Matching a wanted density within crystals of space group P2/m

The 10 crystals of space group P2/m are searched for a density of 4.5 g/cm³, within 0.2 g/cm³, by calculating one candidate at a time with PW91 in VASP. The mean atomic mass of each candidate is already known:

```
candidate  mean atomic mass (u)
Cu3AuSn4                  107.8
Cu3AuGe4                   84.8
Pb4Te2SeS                 149.4
SiGe3O8                    31.2
Si3SnO8                    27.6
ZrW2Mo                    138.7
Cu3AuSb4                  109.3
Cd4Te2SeS                 102.0
TiNb2Re                   105.0
TiSi3O8                    21.7
```

In earlier results for crystals of space group P2/m, the density is mostly higher where the mean atomic mass is higher. Candidates are chosen accordingly. The first candidate is Cu3AuSn4, with a density of 8.7 g/cm³. Too high, hence a lower mean atomic mass. SiGe3O8, at 31.2 u, gives 5.5 g/cm³. Since the value is too high, the search moves to a lower mean atomic mass: TiSi3O8 (21.7 u), giving 4.1 g/cm³. The last two results, joined by a straight line, reach the target at a mean atomic mass of about 24.4 u. Of the remaining crystals, Si3SnO8 with 27.6 u is closest. It gives 5.0 g/cm³. Search ended without a match after four runs. From the results and the search rule, the wanted crystal should have a mean atomic mass between 21.7 u and 27.6 u, but no untried candidate falls in that range. Closest result: TiSi3O8, at 4.1 g/cm³.